At which share of Cl replaced by Br does SrCaCl4 (R-3m) attain a band gap of 6.38 eV, to within 0.07 eV? This was determined from HSE06@PBE calculations performed with GPAW. Prior to these calculations, the geometries were relaxed with PBE. Calculations are available only at the following settings: 0, 25, 50, 75 and 100 %.

The search started at 50 % with a result of 5.72 eV.

This is too low, and since the direction of change is not yet known, a second run was made at 75 %. It gives 5.41 eV.

The last step went in the wrong direction, so the next run was made on the other side, at 25 %. It gives 6.04 eV.

Continuing in the same direction, the calculation at 0 % gives 6.41 eV.

This agrees with the target of 6.38 eV within the tolerance, and the search ends after four runs.